# Screening of films with (11-20) faces that contain selenium for a chosen ionisation energy

Calculations with HSE06@PBE (GPAW 26.7.0) were run on one candidate after the other to find which of 12 films with (11-20) faces that contain selenium has an ionisation energy of 4.63 eV, with a tolerance of 0.07 eV. The geometries used here come from an earlier relaxation with PBEsol. For reference, the table below lists the band gap of all candidates, taken from earlier calculations.

```
candidate          crystal structure    film  band gap (eV)
MgCdSeS(11-20)                  P3m1  16.7 Å           2.97
CdSe(11-20)                 wurtzite   4.3 Å           2.97
ZnHgSeS(11-20)                   R3m   6.1 Å           2.22
CdPbSe2(11-20)                  R-3m   4.2 Å           2.32
NaInSe2(11-20)                  R-3m   4.0 Å           3.05
ZnCdSeS(11-20)                   R3m   8.0 Å           2.70
CdPbSeS(11-20)                   R3m   8.1 Å           1.89
ZnCd2Te2Se(11-20)               P3m1   8.8 Å           2.16
K4TeSe(11-20)                   R-3m  11.1 Å           2.51
Mg3TeSeS(11-20)                 P3m1  10.6 Å           2.94
SnPbTeSe(11-20)                  R3m   4.4 Å           1.51
Sn3Te2Se(11-20)                P-3m1   8.7 Å           0.81
```

In earlier results for films with (11-20) faces that contain selenium, a larger band gap usually came with a higher ionisation energy. Candidates were selected with this in mind. The search opens with ZnCdSeS(11-20), whose ionisation energy comes out at 6.47 eV. As the value is above the target, Sn3Te2Se(11-20) is chosen next for its smaller band gap of 0.81 eV, and it gives 4.61 eV. This crystal is therefore the one sought, and the search ends here.